### Volume per atom of SiGe (wurtzite) as a function of strain along [1-100] under uniaxial stress, and where it meets the target

We want to know at which strain along [1-100] under uniaxial stress the volume per atom of SiGe (wurtzite) comes to 21.90 Å³, give or take 0.02 Å³. The calculations were done with PW91 in GPAW. Keep in mind that we can run it at -2.25, -1.5, -0.75 and 0 %, and at no other setting.

Starting at 0 %, the result was 22.02 Å³. The value so far is too high. Since stretching a crystal usually gives it more volume, the next setting belongs on the side that corrects this, so I tried -1.5 %, which gives 21.81 Å³.

A straight line through the last two runs reaches the target at about -0.86 %. The nearest setting available is -0.75 %, which gave 21.91 Å³. This result is close enough to 21.90 Å³, so no further runs are needed. The search took three runs in total.